**Tuning the work function of LaMnSi2 (Cmcm) through the thickness of a film with (001) faces**

This section searches for the thickness of a film with (001) faces at which LaMnSi2 (Cmcm) has a work function of 3.581 eV, within 0.006 eV. The runs use PBEsol in VASP. No values are stored for settings other than 4, 6, 8 and 10 Å.

The first run, at 10 Å, gives 3.696 eV.

Starting from an end of the range produced a value that was too high, so all remaining candidates lie on one side. Next in line is 8 Å, with a result of 3.680 eV.

Still short of the target, though in the right direction. Going on to 4 Å gives 3.580 eV.

That result is close enough to 3.581 eV, and the search stops after three runs.

In the order in which they were made, the runs described above are as follows.

```
thickness (Å)  work function (eV)
10                          3.696
8                           3.680
4                           3.580
```